To find out at which pressure the change in volume per atom of TiAl2PbO6 (I-42m) equals -3.0 % within 0.3 %, a series of MACE-MPA-0 runs was made in MACE 0.3.16. We only have calculations at 5, 10, 15 and 20 GPa, so those are the settings to choose from.

We start at 20 GPa, which gives -9.4 %.

At the end of the range, the first run gave a value that is too low. That leaves settings on one side only. Next is 15 GPa, which gives -7.6 %.

A linear estimate from the last two runs points to about 2.2 GPa. We use 5 GPa, the closest setting available, and get -3.1 %.

This is close enough to the target of -3.0 %, and the search ends after three runs.